Which biaxial strain in the (0001) plane gives Zr4TiN5 (R-3m) a density of 6.927 g/cm³, to within 0.006 g/cm³? Runs with PET-OMat-S in UPET settle the question. Only the settings -0.5, 0, +0.5 and +1 % are available for runs.

At 0 %, the first calculation yields 6.885 g/cm³.

The current value is too low. From physics we know that stretching a crystal usually lowers its density, so −0.5 % is the sensible next choice. It yields 6.925 g/cm³.

The value is within the tolerance, and the search ends after two runs.